### Finding a given minimum direct gap among crystals that contain magnesium

Search among 15 crystals that contain magnesium for a minimum direct gap of 6.31 eV (tolerance 0.10 eV). Each candidate run separately, HSE06 in VASP. Earlier calculations give the following formation energy for the candidates.

```
candidate	formation energy (eV/atom)
BaMg2AsP (P3m1)	-1.08
MgSn2Pb2Se5 (Imm2)	-0.65
MgSnPbSe3 (P3m1)	-0.76
MgCdO2 (R3m)	-1.83
Mg2V2O7 (C2/m)	-2.67
MgVSbO6 (Cm)	-2.06
MgCd2S3 (Immm)	-0.91
Mg4ZnCdO6 (P-3m1)	-2.28
MgHgTe2 (I-42d)	-0.65
MgSnSbP (I2_12_12_1)	-0.25
LiMg2GaS4 (I-42m)	-1.34
MgZnS2 (R-3m)	-0.96
SrMgO2 (P4/mmm)	-2.42
MgZrO3 (R-3)	-3.27
MgGeSe3 (R-3)	-0.56
```

Previous results for crystals that contain magnesium: higher formation energy, mostly smaller minimum direct gap. Used to order the candidates. First candidate: MgCdO2. Minimum direct gap: 2.18 eV. Below target, so lower formation energy next: MgZrO3, formation energy −3.27 eV/atom, gives 6.36 eV. Accepted as the crystal looked for. Total: two runs.